We look for the strain along [001] under uniaxial stress that brings the mean nearest-neighbour distance of Al3Ga3As5N (Pm) to 2.2613 Å, within 0.0008 Å, using PBEsol calculations in VASP 6.6.1. The accessible settings are limited to -2.4, -1.2, 0, +1.2 and +2.4 %.

A first run at +2.4 % yields 2.2777 Å. The result so far is too high. As stretching a crystal usually moves its atoms apart, the search moves to 0 %, which yields 2.2715 Å. The step helped but did not reach the target. A run further on, at −1.2 %, yields 2.2668 Å. The last two runs give a linear estimate of about −2.6 %. At −2.4 %, the nearest available setting, the result is 2.2616 Å. That is within the tolerance. The search stops here, after four runs.